The question is which of 15 crystals of space group Pmn2_1 reaches a volume per atom of 7.7 Å³, within 0.8 Å³. We answer it by calculating one candidate after the other with SevenNet-0 in SevenNet 0.13.0. We start from the mean atomic mass of the candidates, known in advance and given in the following table.

| candidate | mean atomic mass (u) |
|---|---|
| Mg2TeSe | 64 |
| In2TeS | 97 |
| Cd2SeS | 84 |
| GaInSbP | 84 |
| AlHO2 | 15 |
| ScMnNi2P2 | 47 |
| HfTiSi2 | 71 |
| MnHO2 | 22 |
| PdPtGe2 | 112 |
| ScInN2 | 47 |
| Li2CdSnS4 | 47 |
| TaNb2SbC2S2 | 72 |
| LaYSc2O6 | 41 |
| Sn2SeS | 87 |
| TaVO5 | 45 |

We let earlier results for crystals of space group Pmn2_1 guide the choice. In those, a higher mean atomic mass mostly came with a larger volume per atom. Our first candidate, MnHO2, has a volume per atom of 8.9 Å³. The value lies above the target. Moving to a lower mean atomic mass, we calculate AlHO2, whose mean atomic mass is 15 u, and get 7.3 Å³. That is close enough to the target of 7.7 Å³, so this crystal is our answer.